The maximum zone-centre vibration frequency of ZrSn3Se8 (P-3m1) depends on the share of Se replaced by S. Which share of Se replaced by S gives 357 cm⁻¹, within 3 cm⁻¹? PET-MAD-S 1.6+D3(BJ) calculations in UPET 0.3.1 are used to find out. Runs are available only at 12.5, 62.5, 75 and 100 %.

Starting at 62.5 % gives 337 cm⁻¹.

The value is below the target. With one run the direction is not known, so the second run is at 75 %. Result: 342 cm⁻¹.

That step was too small. The next run goes further, to 100 %. It gives 355 cm⁻¹.

This meets the target of 357 cm⁻¹. No further runs.